Target minimum direct gap for AlGaO3 (R-3): a search over pressure

Using PBE in Quantum ESPRESSO, I look for the pressure at which AlGaO3 (R-3) reaches a minimum direct gap of 4.13 eV, within 0.03 eV. I can run calculations only at the following settings: 0, 4, 8 and 12 GPa.

My first run is at 0 GPa. It gives 3.92 eV. My first run used the setting at one end of the range, and its result came out too low. That leaves only settings on one side, so I ran 8 GPa next, which gives 4.29 eV. The linear estimate from the last two runs is about 4.5 GPa. I run the closest setting, 4 GPa, and get 4.11 eV. The value is close enough to 4.13 eV, so I end the search after three runs.